At what biaxial strain in the (001) plane is the birefringence of SiC (zinc blende) equal to -0.0139, within 0.0009? PBE+D3(BJ) calculations in Quantum ESPRESSO give the answer. Before these calculations, each structure was relaxed with PBEsol. Calculations can be done at -0.5, 0, +0.5 and +1 % and at no other setting.

A run at 0 % yields 0.0000.

Too high. One point gives no direction, so the next run is at +1 %, with -0.0133. Close enough to the target. Search finished after two runs.